## Tuning the lattice parameter a of Ga4Sb3P (Amm2) by share of Ga replaced by In

For Ga4Sb3P (Amm2), the question is which share of Ga replaced by In gives a lattice parameter a of 4.264 Å, with a tolerance of 0.010 Å. The runs use PBEsol in VASP 6.6.1. Calculations are available only at 0, 25, 50, 75 and 100 %.

A first run at 100 % yields 4.494 Å. At the first setting, which lies at the edge of the range, the value was too high. The search continues on the only side left, with 50 %, and the result is 4.354 Å. A straight line through the last two runs reaches the target at about 18 %. The nearest available setting is 25 %, which gives 4.265 Å. That is close enough to the target of 4.264 Å, and the search stops here.